This section describes a search: at which biaxial strain in the (001) plane does the strain normal to the plane of Si2GeO6 (C2) come to 0.365 %, within 0.080 %? The calculations were done with PET-MAD-S 1.6, using UPET 0.3.1. Only the settings -2, -1, +1 and +2 % can be computed, and the search is restricted to these values.

The search begins at +1 %, with a result of -0.400 %. The result so far is too low, and a crystal that is stretched in a plane usually gets thinner across it. On that basis the search continues with -2 %, which returns 0.768 %.

From the last two runs, a linear estimate gives about -1.0 %. At -1 %, the nearest available setting, the result is 0.384 %. Since this is within the tolerance, we stop here.